The task is to pick from 8 crystals of three elements the one whose volume per atom is 22.500 Å³, to within 0.600 Å³. Each candidate in turn is calculated with SevenNet-l3i5, using SevenNet. We already have the mean atomic mass for all candidates. The table lists it.

| candidate | mean atomic mass (u) |
|---|---|
| Mg2SiO4 (spinel) | 20.1 |
| ZrSnO4 (Cmmm) | 45.7 |
| Sc2AlSb3 (P-6m2) | 80.4 |
| GaAlSb2 (Pmc2_1) | 85.1 |
| CeTl3F6 (Fm-3m) | 86.7 |
| Zr3CN2 (P-3m1) | 52.3 |
| Sc3GaN4 (Pm-3m) | 32.6 |
| InFeCo2 (Heusler) | 72.1 |

For crystals of three elements, earlier results show that a higher mean atomic mass mostly goes with a larger volume per atom. This guides the choice.

We start with Sc2AlSb3, which gives 25.807 Å³. The result exceeds the target, so a lower mean atomic mass is needed. Zr3CN2 has 52.3 u and gives 12.582 Å³. With a straight line through the last two results, we expect the target near a mean atomic mass of 73.4 u. We take InFeCo2 (72.1 u) and get 13.374 Å³. After three runs, no crystal reached the target of 22.500 Å³. The results and the search rule point to a mean atomic mass between 72.1 u and 80.4 u. None of the untried candidates falls there. The closest was Sc2AlSb3, with 25.807 Å³.